**Screening crystals that contain nitrogen for a wanted value of the minimum direct gap**

This experiment searches 11 crystals that contain nitrogen for a minimum direct gap of 3.22 eV, allowing 0.10 eV either way. Each candidate is calculated separately with PBE+D3, using SIESTA. The following table lists the candidates with their mean atomic mass, which is known beforehand.

```
candidate,structure,mean atomic mass (u)
LiNO3,R-3c,13.8
H4BrN,P-43m,16.3
Li2SnN2,P-3m1,32.1
Ba2H3NO6,P-62m,32.3
AlIn2N3,I-4m2,49.8
AlGaInN3,Cm,42.3
LiH2N,P-42_1m,5.7
Mg3CdI2N2,Cmm2,58.4
MgSiN2,R3m,20.1
ZnSiN2,Pna2_1,30.4
Ca3SbN,Pm-3m,51.2
```

Earlier results for crystals that contain nitrogen show that those with a higher mean atomic mass mostly have a smaller minimum direct gap. This guides the choice of the next candidate. Starting with Ba2H3NO6, the calculated minimum direct gap is 2.51 eV. The result lies below the target, which points to a lower mean atomic mass. The next candidate is MgSiN2, with 20.1 u, and it gives 1.48 eV. The result for MgSiN2 moved away from the target, against the rule of thumb, so the mean atomic mass is not all that counts. The search continues. Since the value is too low, the next crystal should have a lower mean atomic mass. The choice is LiNO3, at 13.8 u, and it yields 3.22 eV. That is within the tolerance, so this is the crystal the search was meant to find.